Among 11 crystals of space group P3m1 that contain phosphorus, I looked for an effective hole mass of 0.25 mₑ to within 0.01 mₑ, calculating one candidate at a time with PBEsol in VASP.

Here is the minimum direct gap of each candidate, as found in earlier calculations.

| candidate | minimum direct gap (eV) |
|---|---|
| Al3InAs2P2 | 0.95 |
| GaIn2P3 | 0.53 |
| Ga6AsP5 | 1.26 |
| BaZn2AsP | 0.47 |
| MgGePN | 1.83 |
| Al2Ga6As7P | 0.62 |
| AlBSbP | 1.12 |
| YGa7P8 | 1.09 |
| SrZn2AsP | 0.54 |
| AlB2As2P | 1.55 |
| CaZn2AsP | 0.66 |

Among crystals of space group P3m1 that contain phosphorus, earlier results suggest that a larger minimum direct gap mostly goes with a larger effective hole mass. That gave me a way to choose. The search opens with SrZn2AsP, whose effective hole mass turns out to be 0.17 mₑ. That is too low, so next comes a crystal with a larger minimum direct gap: YGa7P8, with 1.09 eV. It gives 0.33 mₑ. The linear estimate from the last two results is a minimum direct gap of about 0.81 eV. Al3InAs2P2, with 0.95 eV, is nearest among those left and gives 0.25 mₑ. That value is what I was looking for, so the search ends with this crystal.